The task is to find, among 11 crystals that contain calcium, a crystal with an elastic constant C12 of 125.5 GPa within 3.0 GPa. We use rigid-ion Morse in LAMMPS and treat the candidates one by one.

The table below lists the volume per atom for every candidate, taken from earlier calculations.

```
candidate,structure,volume per atom (Å³)
SrCaGe2O6,P4/mmm,10.9
Ca4ZnO5,R-3m,12.7
Ca3TiCoO6,R-3c,12.2
Sr4CaO5,I4/m,16.3
BaCaSn2O6,Fm-3m,13.5
Ca2SiGeO6,Fm-3m,10.1
CaZnSn2O6,R3,12.3
Ca3Zn2O5,R-3m,11.7
Ca4ZnO5,I4/mmm,12.9
Ba4CaSn5O15,P4/mmm,13.8
CaZnO2,P-6m2,14.4
```

The choice of the next candidate follows a trend seen in earlier results for crystals that contain calcium: a larger volume per atom mostly comes with a lower elastic constant C12.

For Ca3TiCoO6, our first candidate, the calculation yields 93.0 GPa.

Since the result falls short of the target, the next candidate has a smaller volume per atom. We take SrCaGe2O6 (10.9 Å³) and find 160.1 GPa.

From a linear estimate through the last two points, the target requires a volume per atom near 11.6 Å³. The nearest remaining candidate is Ca3Zn2O5, at 11.7 Å³, which gives 113.3 GPa.

This search does not reach its target of 125.5 GPa. After three runs, the results and the guiding rule confine the volume per atom of the wanted crystal to values between 10.9 Å³ and 11.7 Å³, a range that no untried candidate occupies. The value nearest to it is 113.3 GPa, obtained for Ca3Zn2O5.